This section searches 11 crystals that contain magnesium for one whose maximum zone-centre phonon frequency without LO shift equals 931 cm⁻¹, allowing a deviation of 10 cm⁻¹. Each candidate is calculated separately in LAMMPS with rigid-ion Morse. For each candidate, the mean nearest-neighbour distance has been determined in previous calculations, as summarised in the table below.

| candidate | structure | mean nearest-neighbour distance (Å) |
|---|---|---|
| Mg2Ge3O8 | C2/m | 1.87 |
| MgMnO2 | R-3m | 2.16 |
| Li6MgO4 | P6_3mc | 1.93 |
| MgGe3O7 | C2 | 1.76 |
| MgZnO2 | R3m | 1.97 |
| MgZn3O4 | P3m1 | 1.97 |
| MgZn3GeO6 | R3m | 1.94 |
| MgZn5O6 | Cm | 1.96 |
| MgZnGe2O6 | R3 | 1.88 |
| Mg3Zr2O7 | Cmc2_1 | 2.05 |
| BaSr2MgSi2O8 | P-3m1 | 1.84 |

Among crystals that contain magnesium, a larger mean nearest-neighbour distance has generally been found to accompany a lower maximum zone-centre phonon frequency without LO shift in earlier results. The selection of candidates is guided accordingly.

Starting with Li6MgO4, the calculated maximum zone-centre phonon frequency without LO shift is 774 cm⁻¹.

Since the result falls short of the target, the next candidate is chosen with a smaller mean nearest-neighbour distance. This is MgGe3O7, with a mean nearest-neighbour distance of 1.76 Å, and its calculation yields 959 cm⁻¹.

The result is above the target, which points to a crystal with a larger mean nearest-neighbour distance. For BaSr2MgSi2O8, with a mean nearest-neighbour distance of 1.84 Å, the value obtained is 935 cm⁻¹.

As this value is within the tolerance of the target, the search is concluded, and this crystal is the one sought.